At which thickness of a film with (001) faces does the density of states at the Fermi level of TaSi2 (I4/mmm) come to 0.316 states/eV per atom, within 0.010 states/eV per atom? This is determined with PBEsol in GPAW. Computations were restricted to 4.1, 8.2, 12.3 and 16.3 Å.

We start at 8.2 Å, which gives 0.401 states/eV per atom. The value is too high. Since a single run gives no direction, a second run follows at 12.3 Å, giving 0.343 states/eV per atom. The result moved toward the target without reaching it, so we continue to 16.3 Å, which gives 0.314 states/eV per atom. This is within tolerance of the target, and the search ends.